Crystals of space group R3m: picking a crystal with the desired maximum zone-centre phonon frequency without LO shift

The task is to find, among 13 crystals of space group R3m, one whose maximum zone-centre phonon frequency without LO shift is 595.8 cm⁻¹ within 20.0 cm⁻¹. The maximum zone-centre phonon frequency without LO shift comes from PET-OMat-S calculations in UPET, run for one candidate at a time.

The table lists the mean nearest-neighbour distance for each candidate, as obtained in earlier calculations.

```
candidate    mean nearest-neighbour distance (Å)
TiVMoC2                                    2.093
ZrVSiC                                     2.258
Al4GaSb2As3                                2.525
MgCd3HgS5                                  2.541
Ta2Co9W                                    2.491
Al5As2P3                                   2.402
Ga5SbAs3P                                  2.479
LuFeNiO4                                   2.010
Ti2AlNi2P                                  2.395
CdSnTe3                                    3.012
MgRuP2                                     2.313
Mg5Te4S                                    2.706
BaNiIr2                                    2.651
```

Among crystals of space group R3m, a larger mean nearest-neighbour distance has mostly gone with a lower maximum zone-centre phonon frequency without LO shift in earlier results, so the next candidate is chosen accordingly.

The search begins with BaNiIr2, which gives 196.4 cm⁻¹.

Since the value falls short, a candidate with a smaller mean nearest-neighbour distance comes next. That is LuFeNiO4 (2.010 Å), which gives 645.4 cm⁻¹.

Drawing a straight line through the last two results gives a mean nearest-neighbour distance of roughly 2.081 Å. The closest remaining match is TiVMoC2 at 2.093 Å, with a result of 671.2 cm⁻¹.

Against the rule of thumb, TiVMoC2 took the value further from the target. Clearly the mean nearest-neighbour distance does not decide everything, and the search continues. To bring the value down, the next candidate has a larger mean nearest-neighbour distance: ZrVSiC (2.258 Å). The result is 603.5 cm⁻¹.

With this result inside the tolerance, the search is complete after four runs.